Pressure as a means of setting the minimum direct gap of HfWO5 (Pmn2_1)

The aim is to find the pressure that brings the minimum direct gap of HfWO5 (Pmn2_1) to 0.835 eV with a tolerance of 0.005 eV. Calculations are carried out at the PBE level in GPAW 26.7.0 with local orbitals. Runs are available exclusively at 0, 2.5, 5 and 10 GPa, and no intermediate settings were examined.

A first run is performed at 2.5 GPa and gives 0.810 eV.

With the result too low and only one point available, the trend cannot be inferred, so we also calculate at 0 GPa, obtaining 0.838 eV.

The target is reproduced within the tolerance, and the search terminates at this point.